**Screening crystals of four elements by formation energy**

Which of 10 crystals of four elements has a formation energy of -2.6789 eV/atom, within 0.1000 eV/atom? We calculate the formation energy with r2SCAN in the unnamed plane-wave code, one candidate after another. The mean atomic mass of each candidate is already known and appears in the following table.

| candidate | mean atomic mass (u) |
|---|---|
| PdPt3TeSe3 (Pm) | 132.02 |
| LaScTa2Se8 (Cm) | 98.13 |
| K3PSe2S2 (Fmm2) | 46.29 |
| Nb4Si2CN (P-3m1) | 56.73 |
| Ba2ZrPbO6 (Fm-3m) | 66.91 |
| Cs3Rb2Ca2As3 (Imm2) | 87.46 |
| CuGeAsTe (R3m) | 84.67 |
| ZrHfTa2O8 (Pmmm) | 63.30 |
| ZrHfGe2O8 (C222) | 45.25 |
| InAgAuSn (P3m1) | 134.59 |

Earlier results for crystals of four elements show that those with a higher mean atomic mass mostly have a higher formation energy. This guides the choice of candidates. The first candidate is Cs3Rb2Ca2As3, and its formation energy comes out as -0.7179 eV/atom. The value exceeds the target, so we move to ZrHfGe2O8, whose mean atomic mass of 45.25 u is lower. It gives -2.6555 eV/atom. The result matches the target within the tolerance, which identifies this crystal as the one sought.